For a set of 14 crystals of space group Immm, the task is to find one with a maximum zone-centre phonon frequency without LO shift of 304 cm⁻¹, within 5 cm⁻¹. Candidates are calculated one by one with EAM in LAMMPS.

The following table gives the known mean atomic mass of each candidate.

\begin{tabular}{lr}
\hline
candidate & mean atomic mass (u) \\
\hline
TiMo3 & 83.93 \\
Ni5Pd2 & 72.33 \\
Fe3Co & 56.62 \\
Ni2Au & 104.79 \\
ReW3 & 184.43 \\
Ag2Mo & 103.90 \\
Co2Ni2Cu & 59.76 \\
AgAu2 & 167.27 \\
WMo3 & 117.92 \\
Fe2NiCu2 & 59.50 \\
Co2NiCu2 & 60.73 \\
Ni2Pd & 74.60 \\
Ta2WMo & 160.42 \\
Ni4Pd & 68.24 \\
\hline
\end{tabular}

Among crystals of space group Immm, a higher mean atomic mass has mostly come with a lower maximum zone-centre phonon frequency without LO shift in earlier results. The search used this to decide which candidate to try.

Co2NiCu2 is calculated first, with a result of 292 cm⁻¹. Too low, so a crystal with a lower mean atomic mass is tried: Fe3Co, at 56.62 u, which gives 319 cm⁻¹. Since the value is too high, the next candidate is Co2Ni2Cu, with a higher mean atomic mass of 59.76 u. Its result is 300 cm⁻¹. This crystal is therefore the one the search was looking for.